For 13 films that contain gallium, the question is which one has an electron affinity of 3.533 eV, give or take 0.090 eV. The electron affinity of each candidate is calculated in turn with PBEsol in Quantum ESPRESSO 7.5. Listed below is the band gap of the candidates, as found in earlier calculations.

| candidate | crystal structure | film | band gap (eV) |
|---|---|---|---|
| Al3Ga5In2N10(11-20) | – | 8 Å, In at the surface | 1.4 |
| NbGaO4(001) | C2/m | 18.9 Å | 3.4 |
| Ga3InP4(010) | Cm | 3.9 Å | 1.8 |
| Al2GaP3(100) | Imm2 | 3.9 Å | 2.1 |
| GaSiO3(11-20) | P-31m | 9.4 Å | 3.3 |
| BaLiGaP2(100) | I-4m2 | 4.0 Å | 0.9 |
| AlGaInN3(11-20) | P3m1 | 6.5 Å | 1.2 |
| GaInN2(010) | Cm | 15.1 Å | 0.8 |
| LiGaPb2O6(10-10) | P-31m | 4.7 Å | 0.2 |
| GaBN2(11-20) | P3m1 | 5.7 Å | 2.0 |
| GaAgO2(110) | I-42d | 7.2 Å | 0.7 |
| AlGaSbP(11-20) | P3m1 | 12.3 Å | 0.7 |
| GaAlN2(100) | Pmn2_1 | 9.4 Å | 2.4 |

Earlier results for films that contain gallium show that those with a larger band gap mostly have a smaller electron affinity. This guides the choice of candidates. The first candidate is AlGaSbP(11-20), and its electron affinity comes out as 4.069 eV. That is too high, so a crystal with a larger band gap comes next: Al3Ga5In2N10(11-20), with 1.4 eV. It gives 4.115 eV. This does not fit the rule of thumb: the result for Al3Ga5In2N10(11-20) is further from the target, showing that band gap alone does not settle it. The search continues. With the result too high, Al2GaP3(100) follows, having a larger band gap of 2.1 eV. It gives 3.830 eV. The result exceeds the target. Moving to a larger band gap, the next candidate is GaAlN2(100) (2.4 eV), which gives 3.497 eV. That makes it the crystal sought, and the search stops after four runs.